The aim of this numerical experiment is to find the strain along [100] under uniaxial stress at which the band gap of W4Se7S (Cm) reaches 1.54 eV, within 0.01 eV, using GFN1-xTB calculations in tblite. The setup permits computations at -1.5, 0, +1.5 and +3 %, and no further settings are included in the series.

We begin at 0 %, where the calculation yields 1.37 eV. The first value is below the target, and to learn which direction to take, we perform a second run at +3 %, where the result is 1.54 eV. That is close enough to the target, so the search stops at this point, having taken two runs.